## Finding the share of As replaced by Sb that gives Al5As4P (Imm2) the wanted formation energy

The aim is to locate the share of As replaced by Sb for which Al5As4P (Imm2) has a formation energy of -0.46 eV/atom, accurate to 0.01 eV/atom, and VASP calculations at the PBEsol level serve this purpose. Calculations are available only at 0, 25, 50, 75 and 100 %, so the answer has to be drawn from these settings.

The first run, at 50 %, gives -0.30 eV/atom. The result exceeds the target, but one run alone does not reveal which way to move, so a further calculation at 100 % follows and gives -0.17 eV/atom. As the previous step moved away from the target, the search turns to the opposite side, at 25 %, where the result is -0.38 eV/atom. The last step went in the right direction but not far enough, so the next run is made further on, at 0 %, giving -0.46 eV/atom. This lies within the tolerance, and the search ended there.